We want the share of Al replaced by Ga at which the band gap of Al2O3 (R-3c) comes to 10.53 eV, give or take 0.20 eV. Calculations with revM06 in VASP should tell us. For this study, runs are limited to 0, 25, 50, 75 and 100 %, with nothing in between.

The first run, at 75 %, gives 7.59 eV. That is too low, and one run does not show which way to move, so the second run goes at 100 %. It gives 6.87 eV. Wrong direction. We turn around and run 25 %, which gives 9.23 eV. Right direction, not enough distance. The next run is further on, at 0 %, and gives 10.64 eV. Close enough to the target of 10.53 eV, so we are done after four runs. Exactly 10.53 eV would fall at about 2.0 %, going by interpolation between the runs.